Which of the crystals that contain selenium meets a target Fermi velocity?

Using VASP at the r2SCAN+rVV10 level, we calculate the Fermi velocity of 12 crystals that contain selenium one at a time until a value of 4.63 ×10⁵ m/s, within 0.10 ×10⁵ m/s, is found. The crystal structures had previously been relaxed with rev-vdW-DF2.

For each candidate, the mean atomic mass is available in advance and is shown below.

```
candidate  structure  mean atomic mass (u)
FeCuTeSe        Pmm2                  81.5
WSe3       ReO3 type                 105.2
TiSeS           P3m1                  53.0
FeNiTeSe        Pmm2                  80.3
WTeSe           P3m1                 130.1
MnFeTeSe        Pmm2                  79.3
ZnCdSe2         P4mm                  83.9
SnSe       NiAs type                  98.8
FeSe       rock salt                  67.4
SnTeSe          P3m1                 108.4
ZrTeSe          P3m1                  99.3
PdTeSe          P3m1                 104.3
```

For crystals that contain selenium, earlier data suggest that the Fermi velocity is mostly higher where the mean atomic mass is higher, which is used to direct the search.

1. The search starts with TiSeS, yielding 3.41 ×10⁵ m/s.
2. The result is below the target, so MnFeTeSe, with a higher mean atomic mass of 79.3 u, is calculated next and gives 3.49 ×10⁵ m/s.
3. With the value too low, a higher mean atomic mass is sought, and SnSe (98.8 u) is selected. It returns 6.05 ×10⁵ m/s.
4. From a linear estimate through the last two points, the target should lie at a mean atomic mass of approximately 88.0 u. We therefore calculate ZnCdSe2 (83.9 u), the nearest remaining candidate, obtaining 4.68 ×10⁵ m/s.

Agreement with 4.63 ×10⁵ m/s is achieved within the tolerance, identifying this crystal as the one sought.